Search over pressure for the target lattice parameter c of NbAlO4 (P2_1/c)

This memo records a search for the pressure at which NbAlO4 (P2_1/c) has a lattice parameter c of 4.772 Å, within 0.002 Å, using PBEsol in Quantum ESPRESSO. Only the settings 0, 3, 6 and 9 GPa can be run.

Starting at 0 GPa, the calculation gives 4.820 Å. Status: too high. Because pressure usually shortens the lattice parameters, the search moves to 6 GPa, which yields 4.787 Å. From a straight line through the two latest results, the target falls at roughly 8.7 GPa. The closest available setting is 9 GPa. It yields 4.772 Å. The result meets the target of 4.772 Å within tolerance. The search ends after three runs.

For reference, the runs described above are tabulated here in chronological order.

| pressure (GPa) | c (Å) |
|---|---|
| 0 | 4.820 |
| 6 | 4.787 |
| 9 | 4.772 |